Which of 13 crystals that contain platinum has a band gap of 4.0 eV, within 0.1 eV? The band gap is calculated with HSE06@PBE in GPAW 26.7.0, one candidate at a time. For the record, PBEsol was used to relax the crystal structures before these values were calculated. Here is the mean atomic mass of every candidate, which is known beforehand.

```
candidate,mean atomic mass (u)
HgPtO2 (P2_1/c),107
Pt4TeS3 (I-42m),126
Sr2PtSeO6 (C2/m),55
PtSnS (P2_13),115
K2PtH4 (I4/mmm),40
Li8PtO6 (R-3),23
ZrPtGe (half-Heusler),120
La2Pt2O7 (Fd-3m),71
RbNaPtI6 (F-43m),118
K2PtCl6 (P4/mnc),54
Na4PdPtC4 (P-3m1),44
PtSn3Se4S4 (C2/m),83
PtSn3Se7S (Cm),95
```

Previous results for crystals that contain platinum point to a simple pattern. Where the mean atomic mass is higher, the band gap is mostly smaller, and the search follows that.

The first candidate is ZrPtGe, with a band gap of 1.4 eV.

The result is below the target. Moving to a lower mean atomic mass, we try Na4PdPtC4 (44 u), which gives 1.3 eV.

Here the rule of thumb fails: Na4PdPtC4 lands further from the target. Mean atomic mass is clearly only part of the picture. The search continues. Since the value falls short, we turn to Li8PtO6, with a lower mean atomic mass of 23 u. The result is 4.0 eV.

This crystal meets the target, so the search is done.